## A screen of crystals of space group Cmmm that contain oxygen for a chosen band gap

The task is to find, among 8 crystals of space group Cmmm that contain oxygen, a crystal with a band gap of 1.610 eV within 0.070 eV. We calculate one candidate after another with LAK, using VASP 6.6.1. The table below lists the formation energy for each candidate, taken from earlier calculations.

| candidate | formation energy (eV/atom) |
|---|---|
| LaTaO4 | -3.39 |
| TiSiO4 | -3.06 |
| ScAsO4 | -2.39 |
| YTaO4 | -3.52 |
| Bi4TeSO4 | -1.01 |
| ScTaO4 | -3.53 |
| LuTaO4 | -3.52 |
| TiGeO4 | -2.63 |

For crystals of space group Cmmm that contain oxygen, earlier results link a higher formation energy to a smaller band gap in most cases, and this guides the choice.

We begin the search with Bi4TeSO4. Its band gap comes out as 0.695 eV.

With the result below the target, we turn to a lower formation energy. The candidate ScAsO4 has a formation energy of -2.39 eV/atom and gives 1.612 eV.

This matches 1.610 eV within the tolerance, so the search ends here after two runs.